Find which of 10 crystals that contain sulfur has a minimum direct gap within 0.100 eV of 2.129 eV. Each candidate is calculated in turn, using PBEsol in ABINIT 10.8.3.

We begin with the volume per atom of each candidate, known from earlier calculations.

```
candidate  structure  volume per atom (Å³)
BaSn2PbS4       C2/m                  26.5
PbSO3         P2_1/m                  14.5
InPS4            I-4                  23.9
CaS        rock salt                  22.4
ScCdSbS          R3m                  29.2
MgS        rock salt                  17.4
SrS        rock salt                  26.6
CdSO4         Pmn2_1                  12.2
Mg3ZnS4        P-6m2                  20.4
KPH2SO3           Cm                  14.2
```

In earlier results for crystals that contain sulfur, the volume per atom and minimum direct gap mostly move in opposite directions, a larger volume per atom going with a smaller minimum direct gap. This shapes the choice.

Starting with MgS, the calculated minimum direct gap is 3.671 eV.

Since the value exceeds the target, we choose a larger volume per atom: BaSn2PbS4 (26.5 Å³), which gives 0.854 eV.

A straight line through the last two results puts the target at a volume per atom of about 22.4 Å³. Of those left, CaS is nearest (22.4 Å³) and gives 3.004 eV.

A linear estimate from the last two results gives a volume per atom of roughly 24.1 Å³. The closest remaining candidate is InPS4, at 23.9 Å³, which gives 2.386 eV.

Result: no crystal found. On the evidence so far and the rule behind the search, the volume per atom of the crystal sought is expected to lie between 23.9 Å³ and 26.5 Å³. The remaining candidates all fall outside this range. For reference, the closest value was 2.386 eV, obtained for InPS4.